The aim is to find the biaxial strain in its plane that brings the mean nearest-neighbour distance of InGe2SbS5 (single layer) to 2.701 Å within 0.001 Å. We calculate this with MACE-MPA-0 in MACE 0.3.16. We compute this quantity only at 0, +1.2, +2.4 and +3.6 %.

The first run, at 0 %, gives 2.672 Å.

So far the value is too low. The known trend that stretching a crystal usually moves its atoms apart points toward +2.4 %, and the run there produces 2.691 Å.

A straight line through the last two runs reaches the target at about +3.7 %. The nearest available setting, +3.6 %, gives 2.701 Å.

With this value inside the tolerance around the target of 2.701 Å, the search concludes.